**The Debye temperature across crystals that contain carbon and the search for a desired value**

Calculations with UPET, using PET-MAD-S 1.6, are performed candidate by candidate in order to find which of 11 crystals that contain carbon has a Debye temperature of 370.7 K, within 20.0 K. From earlier work, the volume per atom is available for each of the candidates, and is collected in the following table.

| candidate | structure | volume per atom (Å³) |
|---|---|---|
| Sc4C3 | R-3m | 16.1 |
| Ta2C | CdI2 type | 13.8 |
| GePbC2 | P3m1 | 15.1 |
| Ge9C | Cm | 20.3 |
| V6CN5 | P2/m | 8.7 |
| GaInC3N6 | R3c | 12.5 |
| GePb5C4 | Imm2 | 21.1 |
| SiCN2 | Pmn2_1 | 8.9 |
| TiRuCN | Cm | 10.0 |
| HfNb2C | P6_3/mmc | 16.1 |
| Ta3MoC2 | P3m1 | 13.5 |

Among crystals that contain carbon, a larger volume per atom has generally gone together with a lower Debye temperature in earlier results. The search makes use of this.

We begin with SiCN2, which gives 1112.6 K. As the result exceeds the target, the next candidate should have a larger volume per atom. GePb5C4, with 21.1 Å³, yields 251.9 K. The two most recent results, taken as lying on a straight line, indicate a volume per atom of approximately 19.4 Å³. Ge9C, with 20.3 Å³, is closest to this and yields 363.9 K. This crystal therefore meets the requirement, and the search is complete.